Our aim was to find a candidate among 10 films with (001) faces with an electron affinity within 0.200 eV of 2.012 eV. The calculations were done one crystal at a time in VASP with PW91. The geometries were relaxed first, using PBE, and then kept fixed for these calculations.

From earlier calculations we already know the band gap for every candidate. These values are shown here:

| candidate | crystal structure | film | band gap (eV) |
|---|---|---|---|
| ZrO2(001) | I4_1/amd | 10.8 Å | 3.159 |
| Na3HF2(001) | C2/m | 12.7 Å | 3.860 |
| LuScO3(001) | C2/m | 5.9 Å | 3.735 |
| TiO2(001) | rutile | 4.5 Å | 1.309 |
| SiO2(001) | P4_12_12 | 5.3 Å | 3.266 |
| OsS2(001) | Pa-3 | 11.3 Å | 0.377 |
| HfO2(001) | I4_1/amd | 7.9 Å | 3.640 |
| SnS2(001) | Fd-3m | 10.6 Å | 0.900 |
| Ba2HfO4(001) | I4/mmm | 20.4 Å | 2.736 |
| GeO2(001) | P4_12_12 | 5.5 Å | 1.962 |

Earlier results for films with (001) faces show that those with a larger band gap mostly have a smaller electron affinity. We used this to guide which candidate to try.

For HfO2(001), our first candidate, we get an electron affinity of 2.321 eV.

The value is above the target, so we picked Na3HF2(001), which has a larger band gap (3.860 eV). Its result is 0.840 eV.

The linear estimate from the last two results is a band gap of about 3.686 eV. We chose LuScO3(001), the nearest of those left at 3.735 eV, and got 2.303 eV.

That is where we had to stop. Our results and the search rule point to a band gap somewhere between 3.735 eV and 3.860 eV, and none of the candidates left on the list sits in that range. LuScO3(001) came closest, with 2.303 eV.